## Screening crystals of space group Cc by minimum direct gap

Which of 10 crystals of space group Cc has a minimum direct gap of 1.606 eV, within 0.030 eV? To answer this, we calculated the minimum direct gap of the candidates one at a time, with PBE in VASP. Previous calculations provide the mean nearest-neighbour distance for all candidates, which are summarised in the table that follows.

```json
[
  {"candidate": "Mg2VInO6", "mean nearest-neighbour distance (Å)": 1.91},
  {"candidate": "Al2GaP3", "mean nearest-neighbour distance (Å)": 2.38},
  {"candidate": "HfSi2N4", "mean nearest-neighbour distance (Å)": 1.77},
  {"candidate": "Ge2CSO", "mean nearest-neighbour distance (Å)": 1.92},
  {"candidate": "Mg2ScVO6", "mean nearest-neighbour distance (Å)": 1.90},
  {"candidate": "ZrSi2N4", "mean nearest-neighbour distance (Å)": 1.77},
  {"candidate": "GaCuSeS", "mean nearest-neighbour distance (Å)": 2.34},
  {"candidate": "Au2BiSbS4", "mean nearest-neighbour distance (Å)": 2.39},
  {"candidate": "TiSi2N4", "mean nearest-neighbour distance (Å)": 1.76},
  {"candidate": "GeCO4", "mean nearest-neighbour distance (Å)": 1.51}
]
```

Within crystals of space group Cc, earlier results show the mean nearest-neighbour distance and the minimum direct gap moving in opposite directions for the most part, with a larger mean nearest-neighbour distance mostly meaning a smaller minimum direct gap, and this informed the order of the search. We began with ZrSi2N4 and obtained a minimum direct gap of 1.942 eV. Since the value lay above the target, the next candidate was Mg2VInO6, which has a larger mean nearest-neighbour distance of 1.91 Å, and its calculation returned 2.179 eV. With Mg2VInO6, the result moved away from the target instead of toward it, a reminder that the mean nearest-neighbour distance does not decide everything. The search continued. With the value above the target, we moved to Ge2CSO, whose mean nearest-neighbour distance of 1.92 Å is larger, and found 1.627 eV. With this result the sought crystal had been found, and no further candidates were examined.